Target: a band gap of 0.96 eV ± 0.10 eV, sought among 15 crystals that contain nitrogen. Each candidate is a separate PBE+D2 calculation in Quantum ESPRESSO 7.5. All structures were relaxed with rev-vdW-DF2 in an earlier step, and were not relaxed again for these calculations.

For reference, the mean atomic mass of every candidate is given below.

```
candidate         mean atomic mass (u)
B3SbN2 (C2/m)                    30.37
ScBN2 (P-6m2)                    20.95
B3PN2 (C2/m)                     15.24
BSbN2 (P-3m1)                    40.15
AlBN2 (Amm2)                     16.45
VFeBr2N2 (P-6m2)                 49.10
AlBN2 (P-6m2)                    16.45
ScBN2 (P-62m)                    20.95
AlGaBN3 (P3m1)                   24.92
BSbN2 (P3m1)                     40.15
InBN2 (P-62m)                    38.41
InBN2 (P3m1)                     38.41
VNiBr2N2 (P-6m2)                 49.58
AlB2N3 (Cmcm)                    15.10
InB7N8 (Amm2)                    18.91
```

Among crystals that contain nitrogen, a higher mean atomic mass has mostly gone with a smaller band gap in earlier results. The search used this as a guide.

A first calculation for AlBN2 (P-6m2) returns 2.32 eV.

As the result exceeds the target, the next candidate has a higher mean atomic mass. B3SbN2 (30.37 u) yields 0.00 eV.

On a linear estimate the target corresponds to a mean atomic mass of about 24.61 u. Among those left, AlGaBN3 lies closest with 24.92 u. Its result is 0.52 eV.

To bring the value up, a candidate with a lower mean atomic mass is needed. ScBN2 (P-6m2), whose mean atomic mass is 20.95 u, gives 0.00 eV.

ScBN2 (P-6m2) did not follow the expected tendency and moved away from the target, so mean atomic mass is only a partial guide. Further candidates follow. With the result too low, the next choice is InB7N8, which has a lower mean atomic mass (18.91 u). The calculation gives 0.98 eV.

This crystal meets the target within the tolerance, and the search finished after five runs.